The question is at which biaxial strain in the (010) plane the mean nearest-neighbour distance of CuAgAu2Sn2 (Immm) reaches 2.7781 Å, within 0.0040 Å. Calculations with PBE in VASP answer it. Calculations can be performed at -2, -1, 0, +1 and +2 % and at no other setting.

A first run at +2 % gives 2.8155 Å. The current value is too high. It is known that stretching a crystal usually moves its atoms apart. The next setting is chosen on that basis. The run uses +1 %. It gives 2.7961 Å. By a straight line through the last two points, the target lies near +0.1 %. 0 % is the nearest setting available. It yields 2.7766 Å. This matches the target of 2.7781 Å closely enough. The search ends.